The task is to find, among 10 crystals that contain cadmium, a crystal with an effective electron mass of 0.13 mₑ, to within 0.01 mₑ. Each candidate is calculated separately with PBE+D4 in CP2K. For each candidate the band gap is already known from previous calculations, as shown below.

```
candidate          band gap (eV)
MgZn2CdO4 (Amm2)           0.718
CdSe (wurtzite)            0.601
CdTe (wurtzite)            0.725
Li2CdSiSe4 (I-4)           2.402
CdS (wurtzite)             1.173
Zn2CdSe2S (I-4m2)          1.049
ZnCd5Se3S3 (P3m1)          0.635
MgCdS2 (R-3m)              1.402
Mg4ZnCd3Te8 (R3m)          1.174
Cd4Se3S (P-43m)            0.639
```

Among crystals that contain cadmium, a larger band gap has mostly gone with a larger effective electron mass in earlier results. The search uses this to choose candidates.

1. The first candidate is CdSe. Its effective electron mass comes out as 0.06 mₑ.
2. Since the value is below the target, the next choice is Zn2CdSe2S, whose band gap is larger at 1.049 eV. The result is 0.10 mₑ.
3. Drawing a straight line through the last two results gives a band gap of about 1.385 eV for the target. Next, then, is MgCdS2 (1.402 eV), with 0.29 mₑ.
4. The last two results, joined by a straight line, point to a band gap near 1.105 eV. Running CdS, whose band gap of 1.173 eV is the nearest among those left, gives 0.13 mₑ.

With this result the target of 0.13 mₑ is met, and the search among the crystals is complete.